**The minimum optical phonon frequency of crystals that contain zinc and a search for a target value**

Among 14 crystals that contain zinc, I look for one with a minimum optical phonon frequency of 51.3 cm⁻¹, allowing 4.0 cm⁻¹ either way. Each candidate is calculated separately with r2SCAN+D4 in the unnamed plane-wave code.

The table shows the mean nearest-neighbour distance of the candidates, taken from earlier calculations.

```
candidate	mean nearest-neighbour distance (Å)
Mg2ZnO3 (P-3m1)	2.099
Zn4SeS3 (P-43m)	2.345
ZnS (P6_3mc)	2.324
MgZnCd2S4 (Pm)	2.411
RbZnF3 (cubic perovskite)	2.219
ZnCd2S3 (Imm2)	2.397
Mg3Zn2CdSe6 (P31m)	2.501
ZnS (wurtzite)	2.325
Mg3Zn2CdSe3S3 (P31m)	2.415
ZnO2 (Pa-3)	1.684
ZnIn2O4 (spinel)	2.063
Zn2GaPN4 (I-4)	1.781
Ca2ZnO3 (P-3m1)	2.278
Zn4SeS3 (P3m1)	2.338
```

For crystals that contain zinc, earlier results suggest that the minimum optical phonon frequency is mostly lower where the mean nearest-neighbour distance is larger. I let this guide the search.

First I calculate ZnIn2O4, which gives 79.3 cm⁻¹. That is too high, so I turn to a crystal with a larger mean nearest-neighbour distance: RbZnF3, whose mean nearest-neighbour distance is 2.219 Å. It gives 125.9 cm⁻¹. The result for RbZnF3 moved away from the target, against the rule of thumb, so the mean nearest-neighbour distance is not all that counts. I carry on with the search. Since the value is too high, I choose a crystal with a larger mean nearest-neighbour distance, namely Mg3Zn2CdSe3S3 at 2.415 Å. Its result is 64.6 cm⁻¹. Fitting a straight line through the two latest results, I estimate a mean nearest-neighbour distance of about 2.458 Å. No remaining crystal is closer than Mg3Zn2CdSe6, with 2.501 Å, which gives 50.4 cm⁻¹. This crystal meets the requirement, so no further candidates need to be checked.